The question here is at which biaxial strain in the (11-20) plane the minimum direct gap of MgO (wurtzite) reaches 5.75 eV, within 0.01 eV, and calculations with PBE0@PBE in GPAW are used to answer it. All structures had first been relaxed with PBEsol, and the present calculations were carried out on these relaxed structures. The calculations, however, can be carried out only at the settings 0, +1, +2 and +3 %, and the answer must therefore be sought among these values.

At +3 %, the starting point, the result is 5.70 eV. Since the first run used a boundary setting and fell short of the target, there was no choice about the direction in which to proceed. The following run, with +1 %, gave 5.78 eV. Taking the last two results as lying on a straight line gives an estimate of about +1.8 % for the target. The closest setting available is +2 %, where the calculation gives 5.75 eV. This lies within the tolerance, and the search ends here.

All of these calculations are gathered in the table that follows, in the order in which they were performed.

| strain (%) | minimum direct gap (eV) |
|---|---|
| 3 | 5.70 |
| 1 | 5.78 |
| 2 | 5.75 |